Here the task is to find which share of Sb replaced by P gives InSb (I-4m2) a lattice parameter c of 6.425 Å, within 0.030 Å, and PBE+D3(BJ) calculations in VASP do the work. Now, runs can be done at 0, 33.3, 66.7 and 100 %, but not at any other setting.

Our opening run at 33.3 % yields 6.252 Å. The value falls short, and with only one point we don't know which way to go. A second run at 0 % gives 6.420 Å. That result is within the tolerance, and the search ends.